Calculations with PET-MAD-S 1.6 in UPET are used to find the thickness of a film with (10-10) faces that brings the mean nearest-neighbour distance of NbW2 (CdI2 type) to 2.68 Å within 0.01 Å. Only the following settings can be evaluated: 3.9, 7.8, 11.7 and 15.6 Å.

An initial run is made at 3.9 Å and gives 2.49 Å.

With the first run at the limit of the range giving too low a value, the remaining settings all lie on one side of it. Of these, 11.7 Å is taken next. The result is 2.65 Å.

The direction was correct but the step too short. Continuing to 15.6 Å gives 2.68 Å.

The result agrees with the target of 2.68 Å within the tolerance, so no further runs are needed.